On locating a prescribed shear modulus among crystals that contain gallium

A shear modulus of 78 GPa, within 2 GPa, is to be found among 12 crystals that contain gallium. Calculations with PET-OMat-S in UPET are carried out for one candidate at a time.

For each candidate, the volume per atom has already been calculated. The values are given below.

| candidate | volume per atom (Å³) |
|---|---|
| GaIn3P4 (Amm2) | 25.02 |
| Al2GaSbAs2 (P3m1) | 25.81 |
| AlGaInP3 (Cm) | 22.55 |
| GaB5P6 (P31m) | 13.03 |
| GaIn7Sb7P (Cm) | 34.24 |
| GaIn3N4 (Pm) | 14.93 |
| Ga3SbAs2 (P3m1) | 25.88 |
| Ga3In2N5 (R3m) | 13.46 |
| Al2GaInAsP3 (Pmm2) | 22.81 |
| GaAgHg2Se3S (Cm) | 27.25 |
| AlGa2In2As2P3 (Cm) | 24.05 |
| Ga2AsP (R3m) | 22.30 |

The selection makes use of the observation, from earlier results for crystals that contain gallium, that a larger volume per atom is mostly accompanied by a lower shear modulus.

1. The calculation is first performed for Al2GaInAsP3, yielding a shear modulus of 40 GPa.
2. Since the value falls short of the target, a candidate with a smaller volume per atom is chosen, namely GaIn3N4 (14.93 Å³). The calculation yields 63 GPa.
3. This result is too low, so a crystal with a smaller volume per atom is taken next: GaB5P6, with a volume per atom of 13.03 Å³. It gives 121 GPa.
4. A linear estimate from the last two results puts the target at a volume per atom of about 14.44 Å³. The closest remaining candidate is Ga3In2N5 (13.46 Å³), for which 77 GPa is obtained.

The target of 78 GPa is met within the tolerance, and the search among the crystals ends here.